# Selecting from crystals of space group Pm-3n that contain germanium by transverse speed of sound

We searched 8 crystals of space group Pm-3n that contain germanium for a transverse speed of sound of 2.7 km/s within 0.1 km/s, calculating one candidate at a time with PET-OMat-S in UPET. Earlier calculations give the volume per atom of each candidate:

| candidate | volume per atom (Å³) |
|---|---|
| MoGe3 | 16.136 |
| Ti3Ge | 16.055 |
| Nb3Ge | 17.289 |
| Mn3Ge | 11.722 |
| Ta3Ge | 17.398 |
| Mo3Ge | 15.207 |
| Hf3Ge | 20.105 |
| NbGe3 | 17.223 |

Earlier results show that, for crystals of space group Pm-3n that contain germanium, the transverse speed of sound is mostly lower when the volume per atom is larger. This guides which candidate comes next.

1. For Ti3Ge, the first candidate, the result is 2.9 km/s.
2. Too high. Next is NbGe3, with the larger volume per atom of 17.223 Å³, giving 2.3 km/s.
3. A linear estimate from the last two results points to a volume per atom near 16.444 Å³, so we take MoGe3 (16.136 Å³), the nearest remaining, and get 2.7 km/s.

The result is within tolerance, so this is the crystal sought, and the search ends after three runs.